The task is to find, among 15 crystals that contain nitrogen, one with a minimum direct gap of 2.998 eV, within 0.400 eV. Candidates are calculated one by one with G0W0@PBE in ABINIT. The crystal structures were relaxed beforehand with r2SCAN.

Already known for all candidates is the mean atomic mass, listed here:

| candidate | mean atomic mass (u) |
|---|---|
| AlGaBN3 (P3m1) | 24.9 |
| ScAlN2 (P4/mmm) | 25.0 |
| AlInBN3 (P3m1) | 32.4 |
| AlN (NiAs type) | 20.5 |
| BN (wurtzite) | 12.4 |
| GaInN2 (P3m1) | 53.1 |
| GaN (rock salt) | 41.9 |
| CaMg2N2 (P-3m1) | 23.3 |
| AlBPN (P3m1) | 20.7 |
| Mg2CdN2 (P-3m1) | 37.8 |
| RbTiCuN2 (P-4m2) | 45.0 |
| BN (zinc blende) | 12.4 |
| AlN (P6_3/mmc) | 20.5 |
| BN (rock salt) | 12.4 |
| ScInN2 (P3m1) | 46.9 |

Among crystals that contain nitrogen, those with a higher mean atomic mass mostly have a smaller minimum direct gap. We use this trend to choose the next candidate.

AlN (P6_3/mmc) is calculated first and gives 4.765 eV. This is too high. The next candidate should have a higher mean atomic mass. ScAlN2, at 25.0 u, gives 1.657 eV. A linear estimate from the last two results points to a mean atomic mass of about 23.1 u. The closest candidate left is CaMg2N2, with 23.3 u. Its result is 3.180 eV. This crystal meets the target. No further candidates are needed.